### Screening crystals of the CsCl type for a target shear modulus

My aim is a crystal among 8 crystals of the CsCl type with a shear modulus of 19 GPa, give or take 1 GPa. I run WC calculations in GPAW 26.7.0 for one candidate after another.

I start from earlier calculations, which give the volume per atom for every candidate:

```
candidate,volume per atom (Å³)
LaZn,25.154
ZnAg,15.209
LiHg,17.739
ZnCu,12.403
MnFe,10.807
ZnAu,15.482
LiPb,21.870
LiZn,14.228
```

Among crystals of the CsCl type, earlier results show that a larger volume per atom mostly goes with a lower shear modulus. I let this guide which candidate to try.

The first candidate is ZnAu, with a shear modulus of 25 GPa. Above target, so the next candidate is LiHg, with a larger volume per atom of 17.739 Å³. It gives 19 GPa. With this result, I have found the crystal I was looking for, after two runs.